The volume per atom of TiWO5 (Pm) should come to 11.88 Å³, within 0.01 Å³. I searched for the strain along [001] under uniaxial stress that does this, using PBEsol in VASP. The calculations can only be done at -3.6, -2.4, -1.2 and 0 %, so those are the values to pick from.

The first run, at −2.4 %, gave 11.69 Å³.

The value is too low. From physics, stretching a crystal usually gives it more volume. So the next run uses −1.2 %. The result is 11.78 Å³.

Drawing a straight line through the last two points gives about +0.1 %. The closest I could run was 0 %, which gave 11.88 Å³.

So 0 % does it, with 11.88 Å³. In total I needed three runs.